We want to know at which thickness of a film with (010) faces the minimum direct gap of MgSiN2 (Pna2_1) comes to 3.077 eV, allowing a deviation of 0.010 eV. Calculations with PBE in VASP give the answer. The runs can only be made at the following settings: 6.5, 9.7, 13 and 16.2 Å.

The first run, at 16.2 Å, gives 3.207 eV. The first run used a setting at one end of the range, and its value came out too high. Only settings on one side remain, so the next run uses 9.7 Å. It gives 3.083 eV. Since this is close enough to 3.077 eV, the search is complete.